Calculations with PBE in CP2K are used to determine the biaxial strain in the (110) plane at which the minimum direct gap of TiO2 (rutile) equals 1.84 eV, within 0.01 eV. Calculations are available only at the following settings: -1.2, 0, +1.2 and +2.4 %.

A first calculation at +1.2 % gives 1.81 eV.

This is below the target, and a single run does not show which way to go, so a second run is made at +2.4 %. It gives 1.77 eV.

The linear estimate from the last two runs is about +0.3 %. The run is made at 0 %, the nearest available setting, and gives 1.84 eV.

The deviation from the target is within the tolerance. The search therefore ends.